The question is at which pressure the lattice parameter c of ZnAg2SnS4 (I-42m) comes to 11.889 Å, within 0.006 Å. It is settled by PET-OMAD-S calculations run in UPET 0.3.1. Calculations are available at 0, 1.5, 3, 4.5 and 6 GPa and at no other settings.

First run at 4.5 GPa gives 11.783 Å.

Current result too low, and pressure usually shortens the lattice parameters, so the search moves to 3 GPa. Result: 11.812 Å.

By a straight line through the last two points, the target lies at about -1.0 GPa. The run at 0 GPa, the closest setting available, gives 11.889 Å.

This is within the tolerance, so the search ends.